This search covers 10 crystals of three elements, and the aim is a density of 5.554 g/cm³ within 0.200 g/cm³. Candidates are calculated one by one with rev-vdW-DF2 in VASP.

For every candidate, the known mean atomic mass is given in the following table.

| candidate | mean atomic mass (u) |
|---|---|
| TaNiSi2 (I4/mmm) | 73.95 |
| MgSn3O4 (Cm) | 55.55 |
| HfSiC2 (P-6m2) | 57.65 |
| Ge4TeSe3 (Cmc2_1) | 81.88 |
| SnPbBr4 (C2/m) | 107.59 |
| FeH2O2 (C2/m) | 17.97 |
| PN2Cl (P3m1) | 23.61 |
| CrPtSe4 (P-3m1) | 93.83 |
| ZnSn3O4 (P4mm) | 60.69 |
| MgCu3O4 (Amm2) | 34.87 |

In earlier results for crystals of three elements, the density is mostly higher where the mean atomic mass is higher. This is used to choose the next candidate.

For CrPtSe4, the first candidate, the density comes out as 7.601 g/cm³. The value lies above the target, so the search turns to a lower mean atomic mass and takes ZnSn3O4, at 60.69 u. This gives 5.700 g/cm³. That value lies close enough to 5.554 g/cm³, and this crystal ends the search after two runs.